Adjusting thickness of a film with (111) faces to set the minimum direct gap of SrF2 (fluorite)

The aim is to find the thickness of a film with (111) faces at which the minimum direct gap of SrF2 (fluorite) equals 8.515 eV to within 0.007 eV. Calculations were performed with HSE06@PBE in GPAW. The calculations used crystal structures that had been relaxed with r2SCAN. The computed settings are restricted to 6.6, 9.9, 13.2 and 16.6 Å.

At 6.6 Å, the first calculation yields 8.382 eV. An end setting was used first and its value is too low. Only one side is left to search, and 9.9 Å comes next, with 8.449 eV.

The previous change moved the value toward the target without reaching it. Continuing in the same direction, the run at 13.2 Å gives 8.488 eV. The value approached the target but did not reach it. The next run, at 16.6 Å, yields 8.513 eV. The deviation from the target of 8.515 eV is within the tolerance, and the search ends after four runs.